**Selecting a crystal from crystals that contain gallium by its mean nearest-neighbour distance**

We search 14 crystals that contain gallium for a crystal with a mean nearest-neighbour distance of 2.373 Å, accepting deviations up to 0.030 Å. Each candidate is calculated separately with LDA in GPAW. The table below gives the known mean atomic mass of all candidates.

<table>
<tr><th>candidate</th><th>structure</th><th>mean atomic mass (u)</th></tr>
<tr><td>ZnGaCuSe3</td><td>Cm</td><td>72.59</td></tr>
<tr><td>GaInS3</td><td>R3c</td><td>56.14</td></tr>
<tr><td>Ga2CdTe4</td><td>I-4</td><td>108.89</td></tr>
<tr><td>MnGa4</td><td>Im-3m</td><td>66.77</td></tr>
<tr><td>GaInSbP</td><td>Pmm2</td><td>84.32</td></tr>
<tr><td>Ga2NiRu</td><td>P4/mmm</td><td>74.80</td></tr>
<tr><td>V3Ga</td><td>Pm-3n</td><td>55.64</td></tr>
<tr><td>Li2GaInTe4</td><td>I-4</td><td>88.60</td></tr>
<tr><td>Ga3In2AuSb6</td><td>P3m1</td><td>113.86</td></tr>
<tr><td>YGaPb</td><td>half-Heusler</td><td>121.94</td></tr>
<tr><td>AlGa2InSb4</td><td>P3m1</td><td>96.04</td></tr>
<tr><td>Nb2GaC</td><td>P6_3/mmc</td><td>66.89</td></tr>
<tr><td>GaBO3</td><td>R-3c</td><td>25.71</td></tr>
<tr><td>Ga2O3</td><td>R3m</td><td>37.49</td></tr>
</table>

Earlier results for crystals that contain gallium show that those with a higher mean atomic mass mostly also have a larger mean nearest-neighbour distance, and this guides the choice of the next candidate. The first candidate is Nb2GaC, for which the mean nearest-neighbour distance comes out as 2.309 Å. Since the result lies below the target, we turn to a crystal with a higher mean atomic mass, namely ZnGaCuSe3 at 72.59 u. It gives 2.364 Å. The calculation for ZnGaCuSe3 gives 2.364 Å, which is within the tolerance, so the search is complete after two runs.